The aim is to identify, among 12 crystals of space group R-3m, one whose mean nearest-neighbour distance equals 2.523 Å within 0.020 Å. Each candidate is calculated separately in VASP using PBEsol.

The values of the mean atomic mass, known beforehand for all candidates, are given in the table below.

```
candidate   mean atomic mass (u)
Nb2CN                       53.0
Au2O3F                      76.8
LuYAg6                     113.9
NaCuBr2                     61.6
Zr5P3C2                     57.3
InFe2Co4Si                  61.3
Mg2Mn3AlS8                  35.5
NbAlC2                      36.0
PtRu3                      124.6
Ga2SbF                      70.1
NbGaO2                      48.7
Au2S3I                     102.8
```

Previous results for crystals of space group R-3m suggest that the mean nearest-neighbour distance is mostly larger when the mean atomic mass is higher, and the candidates are chosen accordingly.

For the first candidate, NbGaO2, the calculation yields 2.121 Å.

Too low. The search turns to Au2S3I, whose mean atomic mass of 102.8 u is higher, and finds 2.526 Å.

This crystal therefore meets the target of 2.523 Å within the tolerance and is the one sought.